### Matching a set minimum direct gap for GeC (R-3m) by varying the biaxial strain in the (0001) plane

To find the biaxial strain in the (0001) plane giving GeC (R-3m) a minimum direct gap of 1.99 eV (tolerance 0.04 eV), a series of PBEsol calculations was carried out in Quantum ESPRESSO 7.5. The settings open to calculation are limited to -1.2, 0, +1.2 and +2.4 %.

The first run, at 0 %, gives 1.70 eV.

This lies below the target. To establish the direction, a second run is carried out at -1.2 %, which gives 1.98 eV. This lies within the tolerance, so the search ends here.